We have 9 crystals that contain chromium, and we want to find one with a maximum atomic spin moment of 2.046 μB, within 0.050 μB. The maximum atomic spin moment is calculated with PBE in GPAW 26.7.0, one candidate at a time. The atomic positions and cell shapes come from an earlier relaxation with PBEsol. Earlier calculations give us the density of states near the Fermi level of every candidate. These values are collected in the following table.

| candidate | DOS within 0.2 eV of the Fermi level (states/eV per atom) |
|---|---|
| MnCrAsP (P3m1) | 0.772 |
| VCrCN (P4/mmm) | 0.859 |
| HfCrN2 (P3m1) | 0.534 |
| ZnCr4SnC2 (P-6m2) | 0.950 |
| CrFeGe (P6_3/mmc) | 0.809 |
| CrTlTe2 (P4/mmm) | 0.458 |
| TaCrS4 (Cmmm) | 0.382 |
| CrAlFe2 (Heusler) | 0.938 |
| Cr3Fe3Sn2 (Amm2) | 0.826 |

Earlier results for crystals that contain chromium show that those with a higher density of states near the Fermi level mostly have a smaller maximum atomic spin moment. We can use this to guide our choice among the candidates.

To begin, we calculate TaCrS4 and obtain a maximum atomic spin moment of 2.308 μB. The result is above the target. Moving to a higher density of states near the Fermi level leads to CrTlTe2, whose density of states near the Fermi level is 0.458 states/eV per atom. The calculation gives 3.670 μB. Here the rule of thumb fails: CrTlTe2 takes us away from the target. The density of states near the Fermi level is a useful guide, but not the only thing that counts. We go on to the next step. Since the value exceeds the target, the next candidate should have a higher density of states near the Fermi level. The calculation for Cr3Fe3Sn2, whose density of states near the Fermi level is 0.826 states/eV per atom, gives 2.030 μB. This matches the target of 2.046 μB, so this crystal is the one we were looking for. The search took three runs.